For HfCo2Si2 (I4/mmm), the share of Si replaced by Ge is varied until the density is 9.3 g/cm³ within 0.1 g/cm³. Each run is an r2SCAN calculation in the unnamed plane-wave code. The settings open to us are limited to 0, 25, 50, 75 and 100 %.

The first run, at 50 %, gives 9.7 g/cm³. The value is above the target. A single run says nothing about direction, so 75 % is tried as well and gives 10.0 g/cm³. Following a straight line through the last two runs, about 17 % should hit the target. At 25 %, the nearest setting available, the result is 9.3 g/cm³. Target reached within the tolerance after three runs, so no further runs are needed.